## The thickness of a film with (0001) faces needed for a set band gap of AlGaO3 (R-3)

Goal: the thickness of a film with (0001) faces at which AlGaO3 (R-3) has a band gap of 5.311 eV, within 0.010 eV. Calculations with HSE06@PBE in GPAW. Relaxation of the structures was done earlier, with PBE. Choice of setting is restricted to 4.5, 8.9, 13.4 and 17.9 Å.

First run at 13.4 Å: 5.271 eV. Below target, direction unknown. Second run at 8.9 Å: 5.239 eV. The last step moved away from the target, so 17.9 Å, on the other side, is tried. It gives 5.304 eV. The target of 5.311 eV is met within tolerance, so the search stops here.